Adjusting biaxial strain in the (001) plane to reach a target volume per atom for Fe5Co4Ni (Cmmm)

This search looks for the biaxial strain in the (001) plane at which the volume per atom of Fe5Co4Ni (Cmmm) equals 11.477 Å³ within 0.005 Å³. Each run is an EAM calculation in LAMMPS. The available settings are 0, +0.8, +1.6 and +2.4 %. I cannot run the calculation at any other value.

I start at 0 %, which gives 11.402 Å³. So far the result has been too low. Stretching a crystal usually gives it more volume, which is why I chose +0.8 % for the next run. The result was 11.438 Å³. Drawing a straight line through the last two points, I expect the target at about +1.67 %. The run at +1.6 %, the nearest setting, gives 11.475 Å³. The run at +1.6 % meets the target of 11.477 Å³ with 11.475 Å³, after three runs in total.

The following table gives the complete sequence of runs, in the order I ran them.

| strain (%) | volume per atom (Å³) |
|---|---|
| 0 | 11.402 |
| 0.8 | 11.438 |
| 1.6 | 11.475 |